Which of 12 crystals of four elements has a band gap of 2.083 eV, within 0.100 eV? Candidates are calculated one at a time with AM05 in SIESTA.

Mean nearest-neighbour distances for each candidate, from earlier calculations:

```
candidate    structure  mean nearest-neighbour distance (Å)
Ti3Mo3Si2C4       P3m1                                 2.19
Y2TaNbO8          Immm                                 2.02
In2CuAgS4          I-4                                 2.38
KLi2CuO2          I4mm                                 2.01
ZrSi2GeO8         Cmm2                                 1.83
Zn4Te2SeS         C2/m                                 2.62
Al6Cd4SO12       I-43m                                 1.88
Si6Ge3PbC4         R3m                                 2.10
Li3Zn2SbO6        C2/m                                 2.08
Sc2TaNbO8         Immm                                 1.99
CdCu2SnSe4       I-42m                                 2.47
NaLi2CuO2         I4mm                                 1.94
```

Within crystals of four elements, earlier results mostly pair a larger mean nearest-neighbour distance with a smaller band gap. The selection follows this. A first calculation on Si6Ge3PbC4 returns 0.000 eV. Below target, so the next pick is ZrSi2GeO8, whose mean nearest-neighbour distance, 1.83 Å, is smaller. Result: 2.078 eV. That matches the target within tolerance, and the search ends with this crystal.